For Fe2Co3Pt (Cmmm), we look for the strain along [001] under uniaxial stress that brings the volume per atom to 11.596 Å³, allowing a tolerance of 0.004 Å³. Each run is a PBEsol calculation in Quantum ESPRESSO 7.5. For this question, results are available only for -3, -2, -1 and 0 %.

A first run at 0 % gives a value of 11.676 Å³.

The result is too high. Physics helps with the next choice here: stretching a crystal usually gives it more volume. Following this, we move to -2 %, which gives 11.622 Å³.

A straight line through the last two runs reaches the target at about -3.0 %. The nearest setting available is -3 %, which gives 11.593 Å³.

The result is within the tolerance of the target value, so no further runs are needed. In total the search took three runs.